# Search among crystals that contain bismuth for a target minimum direct gap

A minimum direct gap of 3.556 eV, within 0.100 eV, is the target of this search among 12 crystals that contain bismuth. For each candidate, the minimum direct gap is obtained from a separate PBE+D3(BJ) calculation in GPAW. Known values of the mean atomic mass for the candidates are collected in the table below.

```
candidate,mean atomic mass (u)
TiBiO3 (R-3),60.97
Ta2BiPS4O4 (Cm),66.17
Si3Bi2O9 (P6_3/m),46.16
PbBi4Te7 (P-3m1),161.36
Bi2PICl2 (Pmn2_1),107.79
BiIO (P4/nmm),117.29
ScBiSb2Te3Se3 (Pm),111.72
YBiI6 (R3),132.41
Cd3Bi2S2Cl8 (C2/m),73.53
BiSbTeSe2 (C2/m),123.26
Y2Bi2Te3Se3 (Cm),121.55
TaBiF8 (Cmmm),54.19
```

For crystals that contain bismuth, it is known from earlier results that a higher mean atomic mass is mostly accompanied by a smaller minimum direct gap. This trend is used to select the next candidate.

The search starts with BiSbTeSe2, which gives 0.249 eV. A lower mean atomic mass is sought in the next candidate because the last result lies below the target. This leads to TaBiF8, with 54.19 u, which gives 3.095 eV. The last result falls short of the target. A candidate with a lower mean atomic mass is therefore calculated: Si3Bi2O9 (46.16 u), which yields 3.526 eV. The search ends here, since this crystal reaches the target of 3.556 eV within the tolerance after three runs.